The density of NaLi2TiCuSe4 (P-42m) should come to 3.61 g/cm³, give or take 0.02 g/cm³. We vary the pressure and compute the density with PBE in CP2K. The search is limited to 0, 1, 2 and 4 GPa. Runs at other settings are not possible.

The first run, at 0 GPa, gives 3.36 g/cm³. The current value is too low, and pressure raises the density. We therefore try 2 GPa and get 3.60 g/cm³. This is within the tolerance, so the search ends.